## Crystals of space group Cm: which one has the wanted volume per atom

Which of 8 crystals of space group Cm has a volume per atom of 12.9 Å³, within 0.7 Å³? Candidates are calculated one at a time with SevenNet-0+D3(BJ) using SevenNet 0.13.0. Below is the mean atomic mass of each candidate, known before the search.

```json
[
  {"candidate": "Li3PSe3S", "mean atomic mass (u)": 40.1},
  {"candidate": "Cs2Cu2Br3Cl3", "mean atomic mass (u)": 73.9},
  {"candidate": "GaIn4Sb3As2", "mean atomic mass (u)": 104.4},
  {"candidate": "Hf4Se3S5", "mean atomic mass (u)": 92.6},
  {"candidate": "Bi2Sb2Te3Se3", "mean atomic mass (u)": 128.1},
  {"candidate": "Sb2As2Te3Se3", "mean atomic mass (u)": 101.3},
  {"candidate": "Y3Ga2In3N8", "mean atomic mass (u)": 53.9},
  {"candidate": "ZrTi3O8", "mean atomic mass (u)": 30.2}
]
```

Among crystals of space group Cm, a higher mean atomic mass usually goes with a larger volume per atom. The search uses this to pick the next candidate.

First, Hf4Se3S5 is calculated. It gives 22.4 Å³.

The last result is too high. A lower mean atomic mass should help, so Y3Ga2In3N8 (53.9 u) is calculated. It gives 12.7 Å³.

This crystal reaches 12.9 Å³ within the tolerance. The search stops here.